Below, 8 crystals that contain nitrogen are examined one at a time until one has an effective electron mass within 0.01 mₑ of 0.46 mₑ. Each effective electron mass is calculated with PBEsol in FLEUR MaX-R8.1. Before these calculations, all structures had been relaxed with r2SCAN.

The minimum direct gap of each candidate is known from earlier calculations and is listed below.

| candidate | minimum direct gap (eV) |
|---|---|
| Y2ScInN4 (I-4m2) | 0.759 |
| ScIn2N3 (Immm) | 1.226 |
| Sc3AlN4 (P-43m) | 2.363 |
| B2PN (P-4m2) | 1.155 |
| Sc3Ga2InN6 (C2) | 1.687 |
| LaSc4InN6 (C2/m) | 1.367 |
| Y3Sc2InN6 (P-3m1) | 1.025 |
| Lu2ScInN4 (I-4m2) | 0.592 |

In earlier results for crystals that contain nitrogen, the effective electron mass was mostly larger when the minimum direct gap was larger. The next candidate is chosen with this in mind. The search begins with ScIn2N3, and the result is 0.13 mₑ. Too low. Moving to a larger minimum direct gap, the search takes Sc3AlN4, at 2.363 eV, which returns 0.46 mₑ. The search therefore ends with this crystal.